The band gap of ScGe2SbTe5 (P3m1) is to be brought to 1.237 eV, within 0.008 eV, by choosing the biaxial strain in the (0001) plane. PBE0 calculations in VASP are used. Structure relaxation was done earlier, with rVV10. The possible settings are 0, +1.2, +2.4 and +3.6 %. Values between them were not calculated.

The search starts at 0 %. This gives 1.272 eV.

A result that is too high at an extreme setting leaves settings on one side only. The search therefore continued with +1.2 %. This run gave 1.239 eV. The value is within the tolerance of the target, so the search stopped.